Which of 9 crystals that contain silver had a longitudinal speed of sound of 1.786 km/s, within 0.100 km/s? To find out, we calculated the longitudinal speed of sound of one candidate at a time, using SevenNet-l3i5 in SevenNet.

We began by looking up the volume per atom of each candidate, which earlier calculations had already provided. These values are collected here.

| candidate | structure | volume per atom (Å³) |
|---|---|---|
| Cs4AgF5 | C2/m | 30.8 |
| AgPt | P4/mmm | 16.8 |
| CuAgAu2Sn4 | P2/m | 22.7 |
| AlCoAgPt | P4mm | 14.2 |
| CuAg5Sn2 | Pmm2 | 18.7 |
| Al2AgAuO4 | C2/m | 11.5 |
| CuAgSi4P6 | Cm | 18.6 |
| LiAg2AsO4 | I-42m | 13.9 |
| Mg2GaAgS4 | Pmn2_1 | 22.6 |

Our choice was guided by earlier results for crystals that contain silver. In those, a larger volume per atom had mostly come with a lower longitudinal speed of sound.

We began with AgPt and obtained a longitudinal speed of sound of 3.701 km/s. This was too high, so next we chose a crystal with a larger volume per atom: CuAgAu2Sn4, whose volume per atom is 22.7 Å³. It gave 3.054 km/s. Too high. We moved to a crystal with a larger volume per atom and chose Cs4AgF5, at 30.8 Å³. Its result was 1.817 km/s. This was the crystal we had been looking for, so the search stopped here.